The aim is to find the strain along [100] under uniaxial stress at which Al2GaPN2 (P2_1) has a band gap of 2.58 eV, to within 0.01 eV. Runs are made with PBEsol+D3 in SIESTA 5.4.2. Structural relaxation was done first, with PBE, and the calculations here were run on the resulting structures. Only the following settings can be run: 0, +1, +2 and +3 %.

Run 1 is at +1 %. It gives 2.55 eV. That is lower than wanted, but from one run the direction is unclear. A run at 0 % gives 2.58 eV. Since this lies within the tolerance, the setting is accepted and the search ends.